Which share of N replaced by C gives TaNbN2 (P-6m2) a volume per atom of 11.04 Å³? A deviation of up to 0.02 Å³ is accepted. The volume per atom is calculated with PET-OMat-S in UPET. The choice of setting is limited to 0, 25, 50, 75 and 100 %.

The first run, at 75 %, gives 11.18 Å³. The value is too high. One run cannot tell the direction. We try 50 % next and get 11.04 Å³. Close enough to the target of 11.04 Å³. The search ends after two runs.